**Finding the biaxial strain in the (0001) plane that gives TaW4CN4 (P-6m2) its target volume per atom**

This memo tracks a search: for TaW4CN4 (P-6m2), what biaxial strain in the (0001) plane brings the volume per atom to 10.605 Å³ within 0.020 Å³? Each run uses PBE in GPAW 26.7.0. The settings available for runs are 0, +1, +2 and +3 %, and only those.

Starting point: 0 %, which gives 10.469 Å³. So far the result is too low. We know that stretching a crystal usually gives it more volume, so that points to +2 % as the next setting. It gives 10.758 Å³. A straight line through the last two runs reaches the target at about +0.9 %. The nearest available setting is +1 %, which gives 10.613 Å³. That result is within the tolerance, which wraps up the search after three runs.